I look among 14 crystals of space group P4_2/nmc that contain oxygen for one with a density of 6.1 g/cm³, within 0.2 g/cm³. Each candidate is calculated separately with PBEsol in VASP. For each candidate I already have the mean atomic mass, shown in the table below.

```json
[
  {"candidate": "Sn2OF2", "mean atomic mass (u)": 58.28},
  {"candidate": "LiClO4", "mean atomic mass (u)": 17.73},
  {"candidate": "NaClO4", "mean atomic mass (u)": 20.41},
  {"candidate": "Ca4OF6", "mean atomic mass (u)": 26.39},
  {"candidate": "CsClO4", "mean atomic mass (u)": 38.73},
  {"candidate": "ZrO2", "mean atomic mass (u)": 41.07},
  {"candidate": "Mg4OF6", "mean atomic mass (u)": 20.66},
  {"candidate": "TiO2", "mean atomic mass (u)": 26.62},
  {"candidate": "Pb2OF2", "mean atomic mass (u)": 93.68},
  {"candidate": "RbClO4", "mean atomic mass (u)": 30.82},
  {"candidate": "KClO4", "mean atomic mass (u)": 23.09},
  {"candidate": "SnO2", "mean atomic mass (u)": 50.24},
  {"candidate": "HfO2", "mean atomic mass (u)": 70.16},
  {"candidate": "Ge2OF2", "mean atomic mass (u)": 39.85}
]
```

Earlier results for crystals of space group P4_2/nmc that contain oxygen show that those with a higher mean atomic mass mostly have a higher density. I use this to choose the next candidate.

The first candidate is KClO4, and its density comes out as 2.4 g/cm³.

I need a higher value, so I go to a crystal with a higher mean atomic mass. For SnO2, with 50.24 u, I get 7.3 g/cm³.

A straight line through the last two results puts the target at a mean atomic mass of about 43.59 u. Of the candidates left, ZrO2 comes nearest (41.07 u), and it gives 6.1 g/cm³.

So this crystal is the one I wanted, and I stop here.